Finding a crystal with the wanted formation energy among crystals of space group P3m1 that contain nitrogen

This search covers 11 crystals of space group P3m1 that contain nitrogen. The goal is a formation energy of 0.263 eV/atom within 0.060 eV/atom, and we calculate candidates one at a time using PBEsol in VASP.

We already have the volume per atom for all candidates from earlier calculations. Here they are:

```
candidate,volume per atom (Å³)
TaWMoN3,10.2
HfCrN2,12.2
HfNbV2N4,9.6
AlInSb4N6,17.0
Al3InAsN3,14.2
TaMoCN,10.5
EuSiN2,13.5
Ga4SbN3,15.0
AlGaIn4N6,13.9
Y3AlN4,15.8
YIn4Sb3N8,16.8
```

Earlier results for crystals of space group P3m1 that contain nitrogen show that those with a larger volume per atom mostly have a higher formation energy, which helps choose where to look next.

Our first calculation is for Y3AlN4 and gives −1.475 eV/atom.

Below the target. AlInSb4N6 has a larger volume per atom, 17.0 Å³, and gives 0.268 eV/atom.

This is the crystal we were looking for, so the search stops here.